## Screening crystals that contain magnesium for a chosen elastic constant C13

Which of these 12 crystals that contain magnesium has an elastic constant C13 of 100.30 GPa, within 4.00 GPa? To answer that, the candidates were calculated one at a time with PBEsol in SIESTA 5.4.2.

Previous calculations provide the formation energy of all candidates, as follows:

\begin{tabular}{lr}
\hline
candidate & formation energy (eV/atom) \\
\hline
Mg2TeSe (R-3m) & -1.055 \\
MgSiAs2 (I-42d) & -0.292 \\
Mg2AlAgSe4 (I-42m) & -0.896 \\
Ba2Mg (I4/mcm) & -0.030 \\
MgGeSeS (R3m) & -0.823 \\
MgCd3SeS3 (R3m) & -0.860 \\
MgSnTe2 (P4/mmm) & -0.547 \\
MgZnO2 (P3m1) & -2.139 \\
MgZnNF (P-6m2) & -1.527 \\
MgSnS2 (P4/mmm) & -0.949 \\
MgSnSe2 (P4/mmm) & -0.823 \\
Mg2ZnCdO4 (P4/mmm) & -2.016 \\
\hline
\end{tabular}

Among crystals that contain magnesium, a higher formation energy has mostly gone with a lower elastic constant C13 in earlier results. I used that to guide the choice.

The first candidate is MgZnO2, and its elastic constant C13 comes out at 104.70 GPa. The value is too high. Going to a higher formation energy leads to Mg2ZnCdO4 at -2.016 eV/atom, which gives 99.43 GPa. That is close enough to 100.30 GPa, so the search stops with this crystal.